Searching among crystals that contain sulfur for a prescribed minimum direct gap

The minimum direct gap is to be calculated, candidate by candidate, for 13 crystals that contain sulfur until one matches 0.626 eV within 0.070 eV. All runs use LDA in PySCF. Before the calculations, each crystal structure was relaxed with r2SCAN. Each candidate's mean atomic mass, known in advance, is given in the table.

```
candidate            mean atomic mass (u)
RuS2 (Pa-3)                            55
AlAuS2 (P6_3/mmc)                      72
Pb5Te2SeS2 (I4mm)                     143
LiAlS2 (P6_3/mmc)                      25
SrCa2S3 (P-3m1)                        44
Sn2SeS3 (R-3m)                         69
KInS2 (R-3m)                           55
AlCdS2Cl (P2/m)                        48
ZnS (wurtzite)                         49
ZrSO (half-Heusler)                    46
K4HfCS6 (Imm2)                         45
AlAgS2 (P6_3/mmc)                      50
Pb5SeS4 (C2/m)                        124
```

The choice of the next candidate follows a trend seen in earlier results for crystals that contain sulfur: a higher mean atomic mass mostly accompanies a smaller minimum direct gap.

We start with AlAgS2, which gives 1.665 eV.

The value is too high. Next comes Sn2SeS3, with a higher mean atomic mass of 69 u, giving 0.648 eV.

The search concludes with this crystal, which matches the target.